## Finding the biaxial strain in the (001) plane that gives Al2GaN3 (Immm) the wanted volume per atom

To find the biaxial strain in the (001) plane that brings the volume per atom of Al2GaN3 (Immm) to 8.69 Å³, within a tolerance of 0.03 Å³, a sequence of SevenNet-l3i5+D3(BJ) calculations was run with SevenNet 0.13.0. It should be kept in mind that the available settings are limited to -2, -1, 0, +1 and +2 %.

A calculation at 0 % provides the starting value of 8.63 Å³. The result so far was too low, and since stretching a crystal usually gives it more volume, the next run used +2 %, which gave 8.89 Å³. Because the target falls between what was found at 0 % and at +2 %, the search continues at +1 %, between the two, and obtains 8.76 Å³. No available setting satisfies the target of 8.69 Å³. The results for the adjacent settings 0 % and +1 % lie on either side of it without coming within the tolerance, and the nearer of them, 0 %, gives 8.63 Å³. Interpolating linearly between the two suggests that the target would be reached at about +0.5 %.